### Searching crystals that contain calcium for a wanted volume per atom

We look among 15 crystals that contain calcium for one with a volume per atom of 21.60 Å³, within 0.80 Å³. Each candidate is calculated separately with PBEsol in the unnamed code.

As a guide we use the mean atomic mass, known for all candidates and listed below.

\begin{tabular}{lr}
\hline
candidate & mean atomic mass (u) \\
\hline
Ca5CdO6 (Cm) & 34.1 \\
Ca5Br8Cl2 (P4/n) & 60.7 \\
Ca2ZrHfS6 (Pmc2\_1) & 54.2 \\
SrCaRu2O6 (P4\_2/mcm) & 42.6 \\
CaAu2Sn2 (C2/m) & 134.3 \\
BaCaO4 (P2\_1/c) & 40.2 \\
CaCdSi2O6 (C2/c) & 30.5 \\
Ca2NCl (R-3m) & 32.4 \\
CaReF6 (R-3m) & 42.5 \\
CaSi2Ge2 (P-3m1) & 48.3 \\
BaCaZr2O6 (Amm2) & 45.6 \\
CaLa3As3S (P-6m2) & 89.2 \\
SrCa2La (P4/mmm) & 76.7 \\
Ca6SiBiN2 (Fm-3m) & 50.6 \\
CaCdF4 (P4/mmm) & 38.1 \\
\hline
\end{tabular}

Earlier results for crystals that contain calcium show that those with a higher mean atomic mass mostly have a larger volume per atom. We use this to decide which candidate to try next.

We start with SrCa2La and obtain 40.88 Å³. That is too high, so the next candidate has a lower mean atomic mass: CaCdSi2O6, with 30.5 u. It gives 12.15 Å³. The linear estimate through the last two points is a mean atomic mass of about 45.7 u. We calculate BaCaZr2O6, whose mean atomic mass of 45.6 u is closest, and get 14.30 Å³. The result is below target, so Ca5Br8Cl2, with a higher mean atomic mass of 60.7 u, is next. It gives 26.51 Å³. From the last two results, a linear estimate gives a mean atomic mass of about 54.6 u. Among the crystals not yet calculated, Ca2ZrHfS6 is closest with 54.2 u. Its result is 20.85 Å³. We have found the crystal we were looking for, after five runs.